Problem: at which share of Ti replaced by Hf does the density of states near the Fermi level of Ti2SiGe (Pmmm) reach 0.628 states/eV per atom, within 0.009 states/eV per atom? Calculations with PBE in GPAW 26.7.0 answer this. At settings other than 0, 25, 50, 75 and 100 %, no runs are possible.

Run one is made at 75 % and gives 0.540 states/eV per atom. Too low so far. A second run at 50 %, needed to see the direction, gives 0.585 states/eV per atom.

Next comes 25 %, the available setting nearest to 26 %, where a straight line through the last two runs reaches the target. It gives 0.633 states/eV per atom. The search therefore ends here, after three runs, with a result close enough to 0.628 states/eV per atom.